# Finding the biaxial strain in the (0001) plane that gives Mg2ScSe3F (P-6m2) a target maximum zone-centre phonon frequency without LO shift

The goal is the biaxial strain in the (0001) plane that brings the maximum zone-centre phonon frequency without LO shift of Mg2ScSe3F (P-6m2) to 390.32 cm⁻¹, within 3.00 cm⁻¹. We calculate with PBEsol in VASP. The data set contains runs at -3, -1.5, 0, +1.5 and +3 % only.

We start at -1.5 % and obtain 354.71 cm⁻¹. Too low, but one run leaves the direction unknown. We therefore run at 0 %, which yields 345.74 cm⁻¹. The direction is wrong. A run on the opposite side, at -3 %, gives 389.55 cm⁻¹. With this result inside the tolerance, the search is complete.